Which of 15 crystals with the zinc-blende structure has a density of 1.962 g/cm³, within 0.200 g/cm³? We calculate the density one candidate at a time with LDA in VASP 6.6.1. For guidance, the known mean atomic mass of every candidate is listed here.

```
candidate  mean atomic mass (u)
KF                           29
SnSe                         99
PbTe                        167
PbSe                        143
MgTe                         76
CuCl                         49
PbO                         112
CoO                          37
GaAs                         72
InF                          67
PbS                         120
KCl                          37
BAs                          43
AgI                         117
YSb                         105
```

Earlier results for crystals with the zinc-blende structure show that those with a higher mean atomic mass mostly have a higher density. This guides the choice of candidates.

A first run on BAs yields 5.340 g/cm³.

The value lies above the target. Next is KF, whose mean atomic mass of 29 u is lower, and it gives 2.081 g/cm³.

The search is therefore over: this crystal meets 1.962 g/cm³.